To find which of 13 crystals that contain zinc reached a minimum direct gap of 2.549 eV, within 0.200 eV, candidates were calculated singly with HSE06 in VASP. Before these calculations, the crystal structures had been relaxed with LDA. Each candidate's mean atomic mass was already available and is listed below.

| candidate | mean atomic mass (u) |
|---|---|
| ZnCdSeS (R3m) | 72 |
| Sc2TiZnO6 (R3) | 30 |
| MgZnGe2O6 (R3) | 33 |
| LiZnN (half-Heusler) | 29 |
| ZnHgS2 (P3m1) | 83 |
| ZnO (zinc blende) | 41 |
| CdZnS2 (P-4m2) | 60 |
| ZnCdSe2 (P-4m2) | 84 |
| Zn4Se3S (Cm) | 66 |
| Zn5HgTe6 (P3m1) | 108 |
| ZnCdHgSe3 (Imm2) | 103 |
| MgHf2ZnO6 (R3) | 54 |
| Zn5Se2S3 (R3m) | 58 |

This rule held for crystals that contain zinc in earlier results: those with a higher mean atomic mass mostly had a smaller minimum direct gap. It shaped the order of the search.

Zn5HgTe6 was calculated first. Its minimum direct gap came to 1.542 eV.

With the result too low, the next pick was ZnCdSe2, whose mean atomic mass was lower at 84 u. It gave 2.037 eV.

Since the value was below the target, ZnCdSeS was tried next, with a lower mean atomic mass of 72 u. The result was 2.383 eV.

With that result, the search had found its crystal after three runs.